The mean nearest-neighbour distance of Pb6SeS5 (P-3m1) was to be brought to 3.0714 Å, within 0.0030 Å, by choice of the biaxial strain in the (0001) plane. The runs used PBE in CP2K. Only the settings 0, +1.5, +3 and +4.5 % were available for the runs.

At 0 %, the first run gave 3.0302 Å.

So far the value had been too low. It is known that stretching a crystal usually moves its atoms apart. On that basis +1.5 % was chosen next, and it gave 3.0462 Å.

The last two runs, joined by a straight line, met the target near +3.9 %. The next run used +4.5 %, as near as was available, and gave 3.0786 Å.

With the target between the values at +1.5 % and +4.5 %, the next run was placed at +3 %. It gave 3.0626 Å.

Neither +3 % nor +4.5 %, adjacent among the available settings, gave a result within the tolerance, although 3.0714 Å lay between their results. Interpolating linearly between the two suggested about +3.8 %. The better result came from +4.5 %, with 3.0786 Å.